The aim is to find the pressure at which the mean nearest-neighbour distance of Ba2MgI2Cl4 (I4/mmm) reaches 2.6595 Å, within 0.0020 Å. Calculations with PBEsol in VASP are used to answer this. At settings other than 0, 0.5, 1, 1.5 and 2 GPa, no runs could be done.

A first run at 1 GPa results in 2.6490 Å.

Up to this point the value was too low. It is known that pressure usually brings the atoms closer together, so the search moved to 0.5 GPa and obtained 2.6595 Å.

The difference from the target is within the tolerance, and the search was complete after two runs.